The goal is a lattice parameter b of 8.1562 Å for Si3Ge4Sn (Amm2), within 0.0060 Å. We change the pressure and calculate the lattice parameter b with GFN1-xTB, using tblite. Pick the setting from this list: 0, 1, 2, 3 and 4 GPa. Other values cannot be run.

Run 1 is at 4 GPa. We get 8.0643 Å. So far the result is too low. We use a known fact here: pressure usually shortens the lattice parameters. This points to 2 GPa, which gives 8.1219 Å. A straight line through the last two points crosses the target near 0.8 GPa. The closest setting we can run is 1 GPa. It gives 8.1536 Å. This is within the tolerance, so the search ends.